This search looks among 9 films that contain selenium for one with an electron affinity of 3.043 eV, within 0.050 eV. Candidates are calculated one by one with PBE+D3(BJ) in SIESTA 5.4.2. Relaxation of the structures was done earlier, with PBEsol.

Earlier calculations give the band gap of each candidate. The table lists these values.

| candidate | crystal structure | film | band gap (eV) |
|---|---|---|---|
| BaSeS3(001) | P2_1/m | 6.8 Å | 1.24 |
| MgZnSeS(11-20) | R3m | 4.0 Å | 3.07 |
| Mg3ZnSe4(11-20) | R-3m | 7.6 Å | 1.36 |
| Bi2SeO2(101) | I4/mmm | 3.7 Å | 1.64 |
| CdHg4Te4Se(11-20) | R3m | 4.6 Å | 1.80 |
| ZnCdHg4Se6(010) | Cm | 19.2 Å | 0.51 |
| CdSe(10-10) | wurtzite | 11.2 Å | 1.39 |
| MgCdSe2(110) | I-42d | 8.5 Å | 2.27 |
| KNaSe(110) | half-Heusler | 5.2 Å | 2.36 |

For films that contain selenium, earlier results link the band gap and the electron affinity. A larger band gap mostly means a smaller electron affinity. The choice of candidates follows this rule. The search begins with BaSeS3(001). Its electron affinity is 3.466 eV. The result is above the target. The next choice is Bi2SeO2(101), with a larger band gap of 1.64 eV. It gives 3.307 eV. Joining the last two results by a straight line points to a band gap near 2.30 eV. MgCdSe2(110) is nearest among those left, with 2.27 eV, and gives 3.818 eV. The result for MgCdSe2(110) went the wrong way. The band gap is clearly not the only factor. The search goes on. Since the value is too high, we move to a larger band gap. The candidate is MgZnSeS(11-20) (3.07 eV), which gives 3.042 eV. The value fits the target within the tolerance. The search ends after four runs.